### Matching a wanted shear modulus within a set of crystals that contain aluminium

We looked for a crystal with a shear modulus of 168.0 GPa, within 6.0 GPa, among 14 crystals that contain aluminium. Each candidate was calculated in turn with PET-OMat-S in UPET 0.3.1.

Previous calculations supplied the mean nearest-neighbour distance of all candidates, which are set out in the following table.

```
candidate	mean nearest-neighbour distance (Å)
MnAl4HgSe8 (F-43m)	2.57
YSc2Al3N6 (Cm)	2.10
AlB4PN4 (R3m)	1.63
AlCo2Ni (P2_1/m)	2.44
Al3In2Sb4P (R3m)	2.64
Sc2AlGaN4 (I-4)	1.98
Ti4Al3Si4Ge (C2)	2.59
Al6Sb3As2P (Pmm2)	2.52
AlCoNi (P3m1)	2.49
Al5RhW2 (P4/mmm)	2.70
Al2In3Bi2As3 (R3m)	2.65
Ti2AlN3 (C2/m)	2.05
AlGa4Sb2As3 (R3m)	2.54
Al2RuBiO6 (R3)	1.95
```

Among crystals that contain aluminium, a larger mean nearest-neighbour distance had mostly gone with a lower shear modulus in earlier results. The choice of candidates followed this trend. The first crystal calculated was Sc2AlGaN4. Its shear modulus came out at 62.0 GPa. The result fell short of the target, and a candidate with a smaller mean nearest-neighbour distance was chosen, AlB4PN4 at 1.63 Å. This gave 165.5 GPa. It was thus the crystal that had been looked for, with a result matching the target of 168.0 GPa.